# Target mean nearest-neighbour distance of In4Ag5Sn (Cm): determination of the biaxial strain in the (010) plane

Calculations with PET-MAD-S 1.6 in UPET determine the biaxial strain in the (010) plane at which the mean nearest-neighbour distance of In4Ag5Sn (Cm) comes to 2.8889 Å, within 0.0020 Å. The accessible settings are limited to -2, -1, 0, +1 and +2 %.

First run: -2 %, with 2.8653 Å. So far the value is too low, and stretching a crystal usually moves its atoms apart. This points to -1 %, which gives 2.8757 Å. A linear estimate from the last two runs puts the target near +0.3 %. The closest setting available is 0 %, which gives 2.8876 Å. The result is within the tolerance, so the search stops here, after three runs.

All runs described above, in order of execution:

| strain (%) | mean nearest-neighbour distance (Å) |
|---|---|
| -2 | 2.8653 |
| -1 | 2.8757 |
| 0 | 2.8876 |